Task: find the pressure at which Ti3Co3Si2Ge (P-62m) has a volume per atom of 12.322 Å³ (tolerance 0.030 Å³). Calculations are run with LDA in CP2K. The available settings are limited to 0, 3, 6 and 12 GPa.

Starting at 0 GPa, a value of 12.477 Å³ is found.
Result so far: too high. It is known that pressure lowers the volume per atom. Accordingly, 3 GPa was run next and gave 12.302 Å³.
The value is within the tolerance, and the search was stopped here, after two runs.